The question is which of 13 crystals that contain cadmium has a formation energy of −1.367 eV/atom, within 0.070 eV/atom. The formation energy is calculated with PBE in Quantum ESPRESSO, one candidate at a time. Based on earlier calculations, the candidates have the following mean nearest-neighbour distance:

```json
[
  {"candidate": "CdNiSe2 (R3m)", "mean nearest-neighbour distance (Å)": 2.435},
  {"candidate": "ZnCdO2 (P-6m2)", "mean nearest-neighbour distance (Å)": 2.150},
  {"candidate": "Cd8Te6SeS (Pmm2)", "mean nearest-neighbour distance (Å)": 2.747},
  {"candidate": "ScCd3Ag4 (Im-3m)", "mean nearest-neighbour distance (Å)": 2.946},
  {"candidate": "Cd2As2O7 (C2/m)", "mean nearest-neighbour distance (Å)": 1.822},
  {"candidate": "BaCdPbO4 (I4mm)", "mean nearest-neighbour distance (Å)": 2.189},
  {"candidate": "Cd5HgTe2SeS3 (Pm)", "mean nearest-neighbour distance (Å)": 2.631},
  {"candidate": "CdHgAsCl (P3m1)", "mean nearest-neighbour distance (Å)": 2.638},
  {"candidate": "RbKCd2F6 (Fm-3m)", "mean nearest-neighbour distance (Å)": 2.427},
  {"candidate": "Sr2GaCdBi4 (I-4m2)", "mean nearest-neighbour distance (Å)": 3.271},
  {"candidate": "CdSnO3 (C2/m)", "mean nearest-neighbour distance (Å)": 2.093},
  {"candidate": "MgCd2Co3O6 (Cm)", "mean nearest-neighbour distance (Å)": 2.002},
  {"candidate": "NbVZnCdO7 (P1)", "mean nearest-neighbour distance (Å)": 1.833}
]
```

Going by earlier results for crystals that contain cadmium, those with a larger mean nearest-neighbour distance mostly have a higher formation energy. This guides which one to try.

1. I began with ScCd3Ag4 and got a formation energy of −0.072 eV/atom.
2. To bring the value down, ZnCdO2 is next, as its mean nearest-neighbour distance is smaller (2.150 Å). The result is −1.060 eV/atom.
3. Based on a straight line through the previous two results, a mean nearest-neighbour distance of about 1.903 Å should do it. That makes NbVZnCdO7 (1.833 Å) the best choice left, and it gives −2.079 eV/atom.
4. Drawing a straight line through the last two points, the target sits near a mean nearest-neighbour distance of 2.054 Å. The closest remaining candidate is CdSnO3 at 2.093 Å, which gives −1.342 eV/atom.

Close enough: this is the crystal that was wanted.